This search runs through 13 crystals of space group Cm that contain nitrogen, one calculation at a time, until one has a bulk modulus of 97 GPa, within 6 GPa. All calculations use PET-OMAD-S in UPET. The table below gives the formation energy for each candidate, taken from earlier calculations.

| candidate | formation energy (eV/atom) |
|---|---|
| Al2Ga2SbN3 | −0.4298 |
| YGa4InN6 | −0.5970 |
| AlGaPN | −0.5577 |
| Sc5AlN6 | −1.8195 |
| Zr3Nb3CN5 | −1.4767 |
| Nb4C4N | −0.3135 |
| Y2ScInN4 | −1.3881 |
| YSc3AlN5 | −1.7927 |
| Y3Al2GaIn2N8 | −0.8757 |
| Sc4InB2N7 | −1.0980 |
| AlGa2InAs2N2 | −0.2476 |
| Zr3Hf5N8 | −1.9583 |
| Y2AlGa3N6 | −0.9903 |

Previous results for crystals of space group Cm that contain nitrogen point to a pattern. Those with a higher formation energy tend to have a lower bulk modulus, and this pattern steers the search. Starting with Y3Al2GaIn2N8, we find a bulk modulus of 152 GPa. The result is above the target. Turning to a crystal with a higher formation energy, we pick Nb4C4N (−0.3135 eV/atom) and get 239 GPa. Against expectation, the result for Nb4C4N is further from the target than before. The formation energy is only part of the story, and the search proceeds. To bring the value down toward the target, we take AlGa2InAs2N2, with a higher formation energy of −0.2476 eV/atom. Its result is 97 GPa. That result lies within the tolerance, which makes this crystal the one being sought. The search ends after three runs.